The task is to find, among 8 carbon-doped crystals, a crystal with a substitution energy of 2.12 eV, within 0.07 eV. Candidates are calculated one at a time with PBEsol in VASP. The table lists the change in volume per atom of the candidates, as obtained in earlier calculations.

```json
[
  {"candidate": "Si5GeN8", "crystal structure": "I-4", "defect": "C-doped, cell of 28 atoms", "change in volume (%)": 1.153},
  {"candidate": "NbN", "crystal structure": "WC type", "defect": "C-doped, cell of 36 atoms", "change in volume (%)": 0.225},
  {"candidate": "InB2AsP2", "crystal structure": "I-4m2", "defect": "C-doped, cell of 30 atoms", "change in volume (%)": -3.470},
  {"candidate": "ZrHf4N5", "crystal structure": "R-3m", "defect": "C-doped, cell of 30 atoms", "change in volume (%)": 0.572},
  {"candidate": "HfB2", "crystal structure": "P6/mmm", "defect": "C-doped, cell of 24 atoms", "change in volume (%)": -0.955},
  {"candidate": "Ge5SnN8", "crystal structure": "R-3m", "defect": "C-doped, cell of 28 atoms", "change in volume (%)": 0.871},
  {"candidate": "AlGa5N6", "crystal structure": "R3", "defect": "C-doped, cell of 48 atoms", "change in volume (%)": 0.502},
  {"candidate": "Ga4As2PN", "crystal structure": "I-4", "defect": "C-doped, cell of 32 atoms", "change in volume (%)": 0.350}
]
```

Earlier results for carbon-doped crystals show that a larger change in volume per atom mostly comes with a higher substitution energy. This trend guides the choice of candidates.

First, C-doped Si5GeN8 is calculated. Its substitution energy is 3.23 eV. This is above the target, so the next candidate has a smaller change in volume per atom: C-doped HfB2, with a change in volume per atom of −0.955 %. It gives 2.09 eV. This lies inside the tolerance, which identifies this crystal as the one sought.